# A search of crystals that contain aluminium for a given maximum zone-centre phonon frequency without LO shift

Among 10 crystals that contain aluminium, one with a maximum zone-centre phonon frequency without LO shift of 300.69 cm⁻¹, within 4.00 cm⁻¹, is sought. Calculations use PBEsol in the unnamed plane-wave code, one candidate per run. The table lists the mean nearest-neighbour distance of every candidate, taken from earlier calculations.

```
candidate           mean nearest-neighbour distance (Å)
Zr3AlIn2 (P4/mmm)                                3.0136
Al3Ga2InAs6 (P3m1)                               2.4705
Mn3AlIr4 (Im-3m)                                 2.5953
Al4CuRh (I422)                                   2.5372
AlTlCu2SeS3 (P1)                                 2.3210
AlIn2SbAs2 (Cm)                                  2.5585
Al5As4P (Imm2)                                   2.4226
Al3Ir2 (P-3m1)                                   2.4967
Al3NiIrRu (P3m1)                                 2.5213
Al5AsP4 (I-4)                                    2.3768
```

In earlier results for crystals that contain aluminium, the mean nearest-neighbour distance and the maximum zone-centre phonon frequency without LO shift mostly move in opposite directions. A candidate with a larger mean nearest-neighbour distance is therefore expected to have a lower maximum zone-centre phonon frequency without LO shift.

First run: AlTlCu2SeS3, giving 406.13 cm⁻¹. The result is above target. Next is Mn3AlIr4, with a larger mean nearest-neighbour distance of 2.5953 Å, giving 320.01 cm⁻¹. The value is too high. Zr3AlIn2, whose mean nearest-neighbour distance is larger at 3.0136 Å, gives 300.45 cm⁻¹. The target is met within the tolerance, and this crystal ends the search.